## Adjusting pressure to reach a set mean nearest-neighbour distance for WC (WC type)

Question: at which pressure does the mean nearest-neighbour distance of WC (WC type) reach 2.199 Å, within 0.001 Å? Answered by calculations with r2SCAN in the unnamed code. Settings that can be run are limited to 0, 2.5, 5 and 7.5 GPa.

Initial setting 5 GPa. Result: 2.191 Å.

The value is too low. Pressure usually brings the atoms closer together, so the search moves to 0 GPa, which gives 2.199 Å.

That meets the target 2.199 Å within tolerance. Search stopped after two runs.